Among 11 crystals of three elements, we seek one whose volume per atom is 12.2 Å³, to within 0.6 Å³. Each candidate is calculated in turn with SevenNet-0, using SevenNet 0.13.0. The table below gives the mean atomic mass of every candidate, which is known beforehand.

| candidate | structure | mean atomic mass (u) |
|---|---|---|
| Ni8Si7Ge | Cm | 46.2 |
| Ti2GeO6 | C222 | 29.4 |
| NiPtGe2 | Pmn2_1 | 99.8 |
| Ni3PtGe4 | Pmc2_1 | 82.7 |
| SrPd2Ge2 | I4/mmm | 89.1 |
| ScAl2N3 | Cm | 23.5 |
| Pb2Sb2O7 | Fd-3m | 70.0 |
| Fe2Sb2O7 | C2/m | 42.5 |
| Co4Se7S | R3 | 68.4 |
| Sn2SeS | R-3m | 87.1 |
| ZnCd3Se4 | Cm | 89.8 |

For crystals of three elements, earlier results indicate that the volume per atom is mostly larger where the mean atomic mass is higher. The choice of candidate is guided accordingly. We begin with Pb2Sb2O7, for which the calculation gives 14.5 Å³. This is too high, so a crystal with a lower mean atomic mass is taken next: Co4Se7S, with a mean atomic mass of 68.4 u. It gives 16.4 Å³. For Co4Se7S, the value moved away from the target rather than toward it. The mean atomic mass is therefore not the only factor, and the search goes on. As the result is too high, we proceed to Ni8Si7Ge, whose mean atomic mass of 46.2 u is lower. The calculation gives 12.4 Å³. This crystal is therefore the one sought, and the search ends here.